# Matching a target formation energy within a set of crystals that contain zinc

Among 15 crystals that contain zinc, we look for one with a formation energy of -1.414 eV/atom, within 0.070 eV/atom, calculating the formation energy with BLYP in SIESTA 5.4.2 for one candidate at a time.

We start from the volume per atom values of the candidates, which earlier calculations have already provided.

| candidate | volume per atom (Å³) |
|---|---|
| Mg2ZnO3 (Immm) | 10.098 |
| ZnCd3N (Pm-3m) | 20.196 |
| MgZn2O3 (P6_3mc) | 12.701 |
| ZnIn4CuO8 (F-43m) | 13.954 |
| La2ZnAu (P4/mmm) | 28.044 |
| MgZn5O6 (Cm) | 12.784 |
| MgZnSi2N4 (Pc) | 11.054 |
| La2ZnPt (P4/mmm) | 26.913 |
| MgZn3Si4N8 (P1) | 10.981 |
| ZnSiN2 (Pna2_1) | 10.910 |
| Zn5CdO6 (Cm) | 13.549 |
| ZnPbSeS (R3m) | 28.234 |
| Y2ZnPt (P4/mmm) | 22.659 |
| La2ZnAg (P4/mmm) | 28.637 |
| Mg3ZnN (Pm-3m) | 16.142 |

Among crystals that contain zinc, a larger volume per atom has mostly gone together with a higher formation energy in earlier results. This trend guides which candidate we try next. First in line is Zn5CdO6. Its formation energy is -1.513 eV/atom. This is too low, so we turn to a crystal with a larger volume per atom: ZnIn4CuO8, whose volume per atom is 13.954 Å³. It gives -1.372 eV/atom. The result falls within the tolerance, so this is the crystal the search was after.